This page records a search for the pressure that brings the volume per atom of BeTe (zinc blende) to 21.362 Å³ (tolerance 0.090 Å³), using PBEsol as implemented in VASP. The setting may take the values 0, 2, 4 and 6 GPa and no others.

The first run, at 0 GPa, gives 22.094 Å³.

The result up to this point is too high. Given that pressure lowers the volume per atom, the setting 2 GPa is taken next, and it gives 21.417 Å³.

This value meets the target within the tolerance, and the search is therefore complete.